## Which of the crystals of four elements has the wanted volume per atom

Among 12 crystals of four elements, which one has a volume per atom of 22.641 Å³, within 0.800 Å³? PET-MAD-S 1.6 calculations in UPET 0.3.1 are run for one candidate at a time. Known mean atomic mass for each candidate:

\begin{tabular}{lr}
\hline
candidate & mean atomic mass (u) \\
\hline
HfTiSi2Ge2 (F222) & 71.30 \\
TaVCN (P4/mmm) & 64.48 \\
CrW2TeO12 (Pm) & 46.20 \\
AlGaBiSb (Pmm2) & 106.86 \\
Ti2NbVN4 (Cmmm) & 36.95 \\
Si4Ge2SnC (Pm) & 48.54 \\
Ga3InSb2P2 (Fmm2) & 78.68 \\
NaLuRhSb (P4\_222) & 105.66 \\
Al3Ga2As3P2 (R3m) & 50.71 \\
ZnPbTeSe (P3m1) & 119.79 \\
AlIn4As2P3 (R3m) & 72.90 \\
NaCuB2Te4 (I422) & 77.32 \\
\hline
\end{tabular}

Trend for crystals of four elements: higher mean atomic mass, mostly larger volume per atom. Used to guide the search. Ti2NbVN4 is calculated first. It gives 9.589 Å³. Below the target. A higher mean atomic mass is needed, so Ga3InSb2P2 comes next, with 78.68 u. Its result is 25.673 Å³. A linear estimate from the last two results gives a mean atomic mass of about 70.81 u. The nearest candidate left is HfTiSi2Ge2 (71.30 u). Result: 15.943 Å³. The last two results, joined by a straight line, point to a mean atomic mass of about 76.38 u. NaCuB2Te4, at 77.32 u, is the closest left. It gives 22.224 Å³. This is the crystal searched for. The search ends.